The aim of this series is to determine at which pressure the change in volume per atom of HfTi4N5 (Immm) reaches -5.0 %, within 0.2 %. Calculations with SevenNet-l3i5 in SevenNet 0.13.0 are used to answer this. It should be noted that results can be obtained only at 4, 8, 12 and 16 GPa.

The initial run was made at 12 GPa and produced -3.8 %. As the value is too high and the direction of the dependence is not yet known, a second run followed at 4 GPa, with the result -1.4 %.

A linear estimate from the last two results places the target at about 16.0 GPa. The run was made at 16 GPa, the closest setting available, and yielded -4.9 %. With -4.9 % at 16 GPa, the target has been met, after three runs.